# Crystals of space group P4/mmm that contain oxygen: a search by effective hole mass

The candidates are 9 crystals of space group P4/mmm that contain oxygen. The goal is an effective hole mass of 0.672 mₑ, within 0.040 mₑ. We calculate the effective hole mass of one candidate after another, with PBEsol in VASP 6.6.1. The band gap of every candidate is known from earlier calculations. Here they are.

| candidate | band gap (eV) |
|---|---|
| SrHfSnPbO6 | 2.1 |
| KYSn2O6 | 1.5 |
| SrTiAl2O6 | 0.4 |
| Cs2CaV4O12 | 2.4 |
| Sr3Hf2SnO9 | 3.0 |
| SrTiSnPbO6 | 1.8 |
| CaTiAl2O6 | 0.4 |
| MgTiAl2O6 | 0.5 |
| CaHfAl2O6 | 2.2 |

Earlier results for crystals of space group P4/mmm that contain oxygen show that a larger band gap mostly goes with a larger effective hole mass. We use this to choose. The first candidate is SrTiSnPbO6. Its effective hole mass comes out as 1.211 mₑ. Too high. Next is KYSn2O6, whose band gap is smaller (1.5 eV). The result is 1.528 mₑ. The rule of thumb did not hold for KYSn2O6. Its result moved away from the target. The band gap is not all that counts. The search goes on. Since the value was too high, SrTiAl2O6 was calculated next, its band gap of 0.4 eV being smaller. The result was 0.618 mₑ. Linear estimate for the band gap: about 0.5 eV. Nearest remaining candidate: MgTiAl2O6, with 0.5 eV. Result: 0.685 mₑ. This crystal matches the target. The search ends.